The goal is a minimum direct gap of 3.7 eV, within 0.2 eV. The candidates are 14 crystals of two elements. We compute them one by one using PBEsol+SOC in Elk. One point on the geometry. The structures come from an earlier relaxation with PBEsol.

Each candidate comes with a known mean atomic mass. The table shows these values.

```
candidate	mean atomic mass (u)
CdSe (zinc blende)	95.7
TiC (zinc blende)	29.9
NaCl (rock salt)	29.2
Li2Se (antifluorite)	31.0
RbCl (CsCl type)	60.5
SnSe (rock salt)	98.8
BeSe (zinc blende)	44.0
Ca2Si (antifluorite)	36.1
BeO (zinc blende)	12.5
MgS (rock salt)	28.2
Na2Se (antifluorite)	41.7
SiC (zinc blende)	20.0
CdTe (zinc blende)	120.0
K2Se (antifluorite)	52.4
```

Among crystals of two elements, earlier results link the two properties. A higher mean atomic mass mostly comes with a smaller minimum direct gap. That guides the next choice.

The search begins with Li2Se. Its minimum direct gap is 3.2 eV. We fell short. So we pick SiC, which has a lower mean atomic mass of 20.0 u. The result is 4.5 eV. Use the last two results for a linear estimate. It gives a mean atomic mass near 26.8 u. The best match left is MgS, at 28.2 u, which gives 3.7 eV. That is close enough to the target. This crystal is the one, and it took three runs to find.